## A search among films that contain tellurium for a wanted electron affinity

Among 10 films that contain tellurium, which one has an electron affinity of 4.126 eV, within 0.050 eV? To answer this, we calculate the electron affinity with r2SCAN in VASP, one candidate after another. The geometries were not relaxed with the same method. They had been relaxed with PBEsol in advance.

Each candidate's band gap is available from earlier calculations. These values appear in the table that follows.

| candidate | crystal structure | film | band gap (eV) |
|---|---|---|---|
| Sc2GeTe3Se(010) | Imm2 | 8.7 Å | 0.4 |
| Zr3Sn3Te2S10(110) | – | 8 Å, Te at the surface | 0.5 |
| IrSbTe(100) | Pca2_1 | 16.0 Å | 0.4 |
| BaTe(110) | rock salt | 19.7 Å | 1.5 |
| MnTe(11-20) | wurtzite | 4.4 Å | 1.3 |
| MgCdTe2(110) | I-42d | 9.1 Å | 2.5 |
| AgInTe2(11-20) | P3m1 | 9.1 Å | 1.2 |
| Cd5Te4Se(010) | R3m | 9.1 Å | 1.8 |
| SnPbTe2(110) | – | 10 Å, Sn at the surface | 0.3 |
| Mg5Zn5Te4Se6(11-20) | – | 10 Å, Te at the surface | 2.8 |

Earlier results for films that contain tellurium show a pattern. Those with a larger band gap mostly have a smaller electron affinity. This guides the choice of candidates.

A first calculation, for Cd5Te4Se(010), gives an electron affinity of 3.749 eV.

The result lies below the target. We therefore turn to a crystal with a smaller band gap: MnTe(11-20), at 1.3 eV. Its value is 3.820 eV.

The value is too low. A smaller band gap is called for, so Zr3Sn3Te2S10(110) comes next (0.5 eV). The result is 5.309 eV.

A linear estimate from the last two results points to a band gap near 1.1 eV. The closest candidate left is AgInTe2(11-20), with 1.2 eV. Its value is 4.139 eV.

The search is complete after four runs. This is the crystal sought.